At which biaxial strain in the (001) plane does the minimum direct gap of NaPF6 (Fm-3m) reach 8.304 eV, within 0.010 eV? This is answered with r2SCAN calculations in VASP 6.6.1. Possible runs are restricted to the settings 0, +1.5, +3 and +4.5 %.

Starting at 0 %, the value comes out as 8.401 eV. Next run: +1.5 %, which gives 8.299 eV. It was chosen because the first run used a setting at one end of the range and gave too high a value, so all remaining candidates lie on one side.

That is close enough to the target 8.304 eV, and the search ends after two runs. An interpolation of the runs gives about +1.43 % for exactly 8.304 eV.